# What biaxial strain in the (001) plane brings SiGeO4 (Pc) to the wanted band gap

At which biaxial strain in the (001) plane does the band gap of SiGeO4 (Pc) reach 4.49 eV, within 0.01 eV? Calculations with LDA in VASP answer this. Runs are possible at -1.5, 0, +1.5 and +3 % and at no other setting.

The search begins with a run at 0 %, which gives 4.52 eV.
The value lies above the target, but from one run we cannot tell which way to move. A run at +3 % gives 4.44 eV.
The linear estimate from the last two runs is about +1.1 %. The closest setting we can use is +1.5 %, and there the result is 4.49 eV.
No more runs are needed, since this result is within the tolerance of the target.